The aim is to find the biaxial strain in the plane normal to [001] at which the volume per atom of TlBr (CsCl type) reaches 32.4 Å³, within 0.1 Å³. Calculations with PBE in the unnamed plane-wave code are used to answer this. Calculations are available only at -2, -1, 0 and +3 %, so the question can be answered only for these settings.

A first calculation is made at -1 % and gives 32.9 Å³.

It is known that stretching a crystal usually gives it more volume. With the current value too high, the search therefore continues at -2 %, where the result is 32.4 Å³. This meets the target: at -2 % the value is 32.4 Å³, close enough to 32.4 Å³, after two runs in total.